**A target formation energy among crystals of space group Imm2 that contain nitrogen**

We're looking through 15 crystals of space group Imm2 that contain nitrogen for a formation energy of -1.3023 eV/atom, with a tolerance of 0.0500 eV/atom. The formation energy of each candidate is calculated with r2SCAN in VASP 6.6.1 as we go. So we start from what earlier calculations give for the mean nearest-neighbour distance of each candidate:

```
candidate    mean nearest-neighbour distance (Å)
TiTaNbN3                                   2.138
Al5P4N                                     2.184
ScAlInN3                                   2.130
Ti2NbCN2                                   2.126
Al3Ga2AsN4                                 1.983
Ga2In3AsN4                                 2.129
Nb2CrCN2                                   2.147
TaVN2                                      2.119
Zr2HfTiNbN5                                2.203
Hf2TaNb2N5                                 2.202
Hf3VN4                                     2.190
Al4GaP4N                                   2.187
Ga2B3AsN4                                  1.788
Ge2N2O                                     1.803
P3N5                                       1.658
```

Earlier results for crystals of space group Imm2 that contain nitrogen show that those with a larger mean nearest-neighbour distance mostly have a lower formation energy, so we use that to choose.

Our first calculation is for Ti2NbCN2, which comes to -1.4957 eV/atom. Below the target. Next is TaVN2, whose mean nearest-neighbour distance is smaller at 2.119 Å, giving -1.3365 eV/atom. So the search is over, since this crystal is the one being looked for.